The aim is to find, among 11 crystals that contain zirconium, a crystal whose elastic constant C11 is 299.85 GPa to within 5.00 GPa. Candidates were calculated one after another using PBEsol in Quantum ESPRESSO. The following table lists the formation energy of each candidate, taken from earlier calculations.

| candidate | formation energy (eV/atom) |
|---|---|
| Zr2N2O (I4/mmm) | -2.226 |
| ZrPtGe (half-Heusler) | -1.034 |
| Ba2ZrSnO6 (P4/mmm) | -2.859 |
| ZrTiPb2O6 (P4/mmm) | -2.428 |
| Zr3Si3N8 (R3) | -1.245 |
| ZrAl3 (Cu3Au type) | -0.487 |
| Ca2ZrTiO6 (P4/mmm) | -3.188 |
| ZrNiGe (half-Heusler) | -0.838 |
| ZrCu (CsCl type) | -0.118 |
| ZrAg (P4/nmm) | -0.155 |
| ZrAs (rock salt) | -1.151 |

Earlier results for crystals that contain zirconium show that those with a higher formation energy mostly have a lower elastic constant C11. This tendency guides the choice of the next candidate.

The value obtained for ZrAl3, the starting candidate, is 189.45 GPa.

The next candidate is ZrTiPb2O6, selected for its lower formation energy of -2.428 eV/atom, since the previous value was too low. Its result is 298.30 GPa.

The result falls within the tolerance, so this crystal is the one that was looked for, and the search ends after two runs.